**Biaxial strain in the (0001) plane needed for a given band gap of In4CdP4S (R3m)**

This search looks for the biaxial strain in the (0001) plane at which In4CdP4S (R3m) has a band gap of 0.37 eV, within 0.01 eV. Each run uses PBEsol in Quantum ESPRESSO. Runs are available only at -1, 0, +1 and +2 %.

Run one is at 0 % and gives 0.44 eV.

The value is above the target. The direction is not yet known. A second run at -1 % gives 0.45 eV.

The last change took the value further from the target. The next setting is +1 %. There the value is 0.41 eV.

The result is closer but not yet there. A run further on, at +2 %, gives 0.37 eV.

This value lies close enough to the target of 0.37 eV. The search is complete.